The biaxial strain in its plane that brings the density of states near the Fermi level of HfTaSe2S2 (single layer) to 0.44 states/eV per atom ± 0.01 states/eV per atom is sought, using LDA in GPAW 26.7.0. Runs are possible only at 0, +1.2, +2.4 and +4.8 %.

At +2.4 %, the result is 0.36 states/eV per atom. This is too low, and one run does not show which direction raises it. A second run at +4.8 % gives 0.44 states/eV per atom. With this result inside the tolerance, the search ends. It took two runs.